The question here is which of 11 crystals that contain zirconium has a volume per atom of 12.432 Å³, within 0.400 Å³, with the volume per atom calculated for one candidate at a time at the SevenNet-0 level in SevenNet 0.13.0.

For all candidates the mean atomic mass is available in advance, as the following table shows.

```
candidate	structure	mean atomic mass (u)
ZrHfCN	P4/mmm	73.9
SrZrO3	P4mm	45.4
Zr2HfSiO8	P-4m2	43.1
Zr3HfO8	R-3m	48.3
Zr6Ga2Ag	P-62m	88.3
ZrHfO4	Pnc2	55.6
ZrO2	fluorite	41.1
Zr6Ga2Co	P-62m	82.9
ZrGe	rock salt	81.9
SrZrAl2O6	R32	32.9
ZrHfZn2	P4mm	100.1
```

For crystals that contain zirconium, earlier results show that the mean atomic mass and the volume per atom mostly rise together, with a higher mean atomic mass usually coinciding with a larger volume per atom, and the search made use of this.

Calculated first, Zr6Ga2Co has a volume per atom of 20.068 Å³. The value lies above the target, which points to a candidate whose mean atomic mass is lower. For Zr2HfSiO8, with 43.1 u, the result is 10.895 Å³. Joining the last two results by a straight line suggests a mean atomic mass near 49.8 u. The nearest remaining candidate is Zr3HfO8, with 48.3 u, for which the result is 11.254 Å³. Too low a result leads next to ZrHfO4, whose mean atomic mass of 55.6 u is higher, and the calculation gives 12.691 Å³. The crystal thus satisfies the requirement, and the search concluded after four runs.